Question: for which share of Zn replaced by Cd is the volume per atom of Mg3Zn2O5 (R-3m) equal to 9.8 Å³, within 0.1 Å³? I settle it with calculations at the PBE level in GPAW 26.7.0. Runs are only possible at 0, 25, 50, 75 and 100 %.

The first run, at 25 %, gives 10.2 Å³. This is too high, and one run does not tell me which way to go, so I try 75 %. It gives 10.8 Å³. This took the result further from the target. I go to 0 % on the other side and obtain 9.8 Å³. I am now within the tolerance of the target and stop after three runs.